The question is which biaxial strain in the (001) plane brings the mean nearest-neighbour distance of AgIO4 (I-42m) to 1.911 Å, within 0.001 Å. Calculations with PBE+D3(BJ) in VASP answer it. Runs are possible only at -1, -0.5, 0, +0.5 and +1 %.

Starting at -1 % yields 1.907 Å. So far the result is too low. Since stretching a crystal usually moves its atoms apart, the next setting is -0.5 %. It gave 1.909 Å. A straight line through the last two results points to roughly 0.00 %. The next run uses 0 %, the nearest setting. It yields 1.912 Å. This matches the target within the tolerance. The search ends here.